### Finding a crystal with a given maximum zone-centre phonon frequency without LO shift among crystals that contain lead

The task: find one of 13 crystals that contain lead whose maximum zone-centre phonon frequency without LO shift is 133.1 cm⁻¹, within 10.0 cm⁻¹. We calculate candidates one by one with PET-OMAD-S in UPET. The table gives the known mean atomic mass of each candidate.

| candidate | structure | mean atomic mass (u) |
|---|---|---|
| ScPb2PS6 | Fm-3m | 68.3 |
| ZnPbSe2 | I4/mcm | 107.6 |
| SnPb4S5 | Immm | 110.8 |
| WPbO4 | I4_1/a | 75.8 |
| IrPb | CsCl type | 199.7 |
| SiPb3S8 | R-3m | 75.5 |
| Pb2TeS | P-4m2 | 143.5 |
| CdPbSbP | R3m | 118.1 |
| SnPb2Te2S | P-3m1 | 136.7 |
| Cd2Pb3Te5 | C2/m | 148.4 |
| NaPb | P4/mmm | 115.1 |
| SnPb4Te4Se | R3m | 153.7 |
| SnPbTeSe | P4/mmm | 133.1 |

For crystals that contain lead, earlier results link the two properties: when the mean atomic mass is higher, the maximum zone-centre phonon frequency without LO shift is mostly lower. We choose candidates with this in mind. We start with WPbO4. The result is 887.4 cm⁻¹. Too high. IrPb has a higher mean atomic mass, 199.7 u. Its result is 104.2 cm⁻¹. This is too low. So we pick a crystal with a lower mean atomic mass: SnPb4Te4Se, with 153.7 u. It gives 137.5 cm⁻¹. Target met: SnPb4Te4Se yields 137.5 cm⁻¹. This takes three runs.